I am searching 12 crystals that contain lead for a band gap of 0.928 eV, within 0.040 eV, calculating one candidate at a time with revPBE in SIESTA 5.4.2.

I collected the volume per atom of the candidates from earlier calculations:

```
candidate	structure	volume per atom (Å³)
GeSnPb2	P3m1	38.4
Ba3Sr3Pb2S2	P-4m2	41.3
ZrTiPb2O6	Fm-3m	13.8
SnPbO3	cubic perovskite	14.7
CaPb3	Cu3Au type	32.2
LaInPb	I4_1md	33.8
SiPbO3	cubic perovskite	10.8
CaPbO2	Pmma	17.0
PbS	P6_3mc	29.3
CdSi2PbO7	C2	13.4
SiPb	rock salt	26.1
Pb2SeS	Pmm2	30.1
```

From what I have seen before for crystals that contain lead, the band gap tends to fall as the volume per atom rises. I pick candidates on that basis. I started with CdSi2PbO7 and got 0.757 eV. That falls short, so I went to a smaller volume per atom with SiPbO3 (10.8 Å³): 0.949 eV. Good enough: this crystal meets the target, and it took two runs.